## Which of the crystals that contain germanium has the required minimum direct gap

This search covers 13 crystals that contain germanium. The goal is a minimum direct gap of 3.03 eV within 0.10 eV, and candidates are calculated one after another using r2SCAN in VASP 6.6.1. Keep in mind that the geometries come from an earlier relaxation with rev-vdW-DF2. For each candidate the mean atomic mass is known in advance. The values are as follows.

\begin{tabular}{lrr}
\hline
candidate & structure & mean atomic mass (u) \\
\hline
Sc2Ge2Te5 & P-3m1 & 97.0 \\
ScGeSb3Te7 & P3m1 & 114.7 \\
GeSnSeS & P2\_1/m & 75.6 \\
Ge4TeSe2S & Pm & 76.0 \\
Ge2BiSbTe5 & R3m & 123.8 \\
GeBi2Te3Se & R3m & 136.1 \\
GaGe2SbS5 & P3m1 & 55.2 \\
GeBi2Sb2Te7 & P3m1 & 135.6 \\
GePbO2 & Cm & 78.0 \\
Ge3Pb5O8 & Cm & 86.4 \\
ScGe2SbSe5 & P3m1 & 78.5 \\
SiGeO4 & P-4m2 & 27.5 \\
GeBi2Te2S2 & R3m & 115.7 \\
\hline
\end{tabular}

Earlier results for crystals that contain germanium show that those with a higher mean atomic mass mostly have a smaller minimum direct gap. We use this to guide the choice of the next candidate.

Starting with GeBi2Te3Se, we obtain 0.43 eV. Since the value is too low, the next choice is GaGe2SbS5, whose mean atomic mass of 55.2 u is lower. It yields 0.65 eV. To bring the value up toward the target, we try a lower mean atomic mass. SiGeO4, at 27.5 u, gives 3.87 eV. The search ends without a result. Its guiding rule points to a mean atomic mass in the range 27.5 u to 55.2 u, but the list of untried candidates contains nothing in that range. For reference, the closest value obtained was 3.87 eV, for SiGeO4.